At which biaxial strain in the (0001) plane does the in-plane stress of MgZnO2 (R3m) come to 1.64 GPa, within 0.40 GPa? This was determined from rigid-ion Morse calculations performed in LAMMPS. Runs are available at -1.6, -0.8, +0.8 and +1.6 % and at no other settings.

The first calculation, at -1.6 %, gave -3.90 GPa. It is known that more stretching needs more tensile stress. With the current value too low, the search moved to -0.8 %, where the result was -1.92 GPa. A linear estimate based on the last two runs places the target near +0.64 %. We therefore calculated at +0.8 %, the closest available setting, and obtained 1.83 GPa. With this value inside the tolerance, the search was concluded.